Exercise: which of 12 crystals of 5 elements has a density of 4.96 g/cm³, within 0.09 g/cm³? The density is calculated one candidate at a time with PBEsol in VASP 6.6.1.

The table lists the known mean atomic mass of every candidate.

```
candidate       structure  mean atomic mass (u)
Au2HgSiTeSe3           Cm                123.39
Al3Ga3Sb2As3P        P31m                 65.78
Ba4Cu4SbAsP2         Imm2                 88.51
Cs2Mg2I3Br2Cl          Pm                 89.04
Ba3VGa3Si2O14        P321                 41.40
CsRbInAgI6          F-43m                120.25
RbCdHCO3            P-6m2                 36.98
BaAlGaCl2O3         P-62c                 44.12
Cu2HgSiTe3S            Cm                 96.33
CsLaTiNbO6          F-43m                 50.86
Na2Ga2SiGe3O12         P1                 31.17
ZnCoCu4Pb2Se8        Amm2                 89.04
```

For crystals of 5 elements, earlier results indicate that the density is mostly higher where the mean atomic mass is higher. The choice of candidates follows this trend.

A first calculation, for RbCdHCO3, yields a density of 4.32 g/cm³.

This is too low, so a crystal with a higher mean atomic mass is tried next: CsLaTiNbO6, whose mean atomic mass is 50.86 u. It gives 6.54 g/cm³.

Drawing a straight line through the last two points gives a target mean atomic mass of about 40.98 u. The candidate closest to this is Ba3VGa3Si2O14, with 41.40 u. It yields 4.98 g/cm³.

The search therefore ends with this crystal.